Using MACE 0.3.16 with MACE-MPA-0, runs at several values of the strain along [010] under uniaxial stress are made until the density of CoNiRu (C2/m) is within 0.007 g/cm³ of 10.098 g/cm³. Runs are available only at the following settings: -1.5, 0, +1.5 and +3 %.

The first run, at +3 %, gives 9.958 g/cm³. So far the result is too low. It is known that stretching a crystal usually lowers its density, which points the search toward 0 %. That run gives 10.048 g/cm³. A straight line through the last two runs reaches the target at about -1.7 %. The nearest available setting is -1.5 %, which gives 10.102 g/cm³. This result is close enough to the target of 10.098 g/cm³, and the search stops after three runs.